In this example, the question is at which share of Te replaced by Sb the lattice parameter a of ReMo3Te8 (Pmm2) reaches 3.50 Å, within 0.01 Å. To answer it, we run calculations with r2SCAN+rVV10 in the unnamed code. Keep in mind that runs can only be done at the following settings: 0, 3.12, 6.25 and 12.5 %.

Starting at 6.25 %, the result is 3.57 Å. Too high so far. One run is not enough to tell the direction, so the next calculation is at 0 %, giving 3.50 Å. Since this lies within the tolerance, no further runs are needed.